Can one of 8 crystals of space group R3 reach a minimum optical phonon frequency of 167 cm⁻¹? A match within 2 cm⁻¹ counts. We test candidates one after another with LDA, run in VASP.

The table below gives the mean atomic mass of each candidate, which is known in advance.

```
candidate   mean atomic mass (u)
MgZnSn2O6                  42.31
MgZnGe2O6                  33.09
ZnCdSn2O6                  51.12
MgZnSi2O6                  24.18
ScAlGaInO6                 35.25
Co4Si3Ge                   49.08
Li2NbBiO6                  41.18
MgHf2ZnO6                  54.27
```

For crystals of space group R3, earlier results point one way. When the mean atomic mass is higher, the minimum optical phonon frequency is mostly lower. That helps decide which candidate to try. First up is ZnCdSn2O6, with a minimum optical phonon frequency of 116 cm⁻¹. To bring the value up, we need a lower mean atomic mass. MgZnGe2O6 has 33.09 u and gives 146 cm⁻¹. Too low. MgZnSi2O6 has a lower mean atomic mass, namely 24.18 u, so it comes next. It gives 166 cm⁻¹. That matches the target of 167 cm⁻¹. The search ends here, after three runs.